Starting from 8 crystals of space group P-4m2 that contain carbon, candidates were calculated one by one with GFN1-xTB in tblite to find one with a transverse speed of sound of 5.32 km/s, within 0.10 km/s.

The table below lists the mean nearest-neighbour distance of the candidates, taken from earlier calculations.

\begin{tabular}{lr}
\hline
candidate & mean nearest-neighbour distance (Å) \\
\hline
Ge3C & 2.23 \\
NbSi3C4 & 1.94 \\
GeSiC2 & 1.95 \\
TiSi3C4 & 1.92 \\
Si2GeC & 2.13 \\
SiGeC6 & 1.70 \\
SiC3 & 1.70 \\
GeC3 & 1.72 \\
\hline
\end{tabular}

Candidates were chosen using a trend seen in earlier results for crystals of space group P-4m2 that contain carbon, where a larger mean nearest-neighbour distance mostly came with a lower transverse speed of sound.

The search began with SiC3, whose transverse speed of sound came out as 8.27 km/s.

Being too high, this pointed to a crystal with a larger mean nearest-neighbour distance. The choice was GeSiC2, with 1.95 Å, and it gave 5.30 km/s.

The value was within the tolerance, so this crystal was taken as the result of the search.